Using PBEsol in Quantum ESPRESSO, we search for the biaxial strain in the (001) plane at which the minimum optical phonon frequency of SnO2 (rutile) lies within 2.00 cm⁻¹ of 91.66 cm⁻¹. In this exercise the calculations can be carried out only at the settings -0.75, 0, +0.75 and +1.5 %, so the answer must be chosen from among these values.

At 0 %, the starting point, the result is 95.90 cm⁻¹. This is too high, and a single run does not tell us which way to go, so we make a second run at -0.75 %. It gives 88.04 cm⁻¹. The settings -0.75 % and 0 % are neighbours among those available, and the target of 91.66 cm⁻¹ lies between their results, yet neither result falls within the tolerance. The closer of the two is -0.75 %, with 88.04 cm⁻¹. A straight line drawn between the two results would reach the target at about -0.40 %.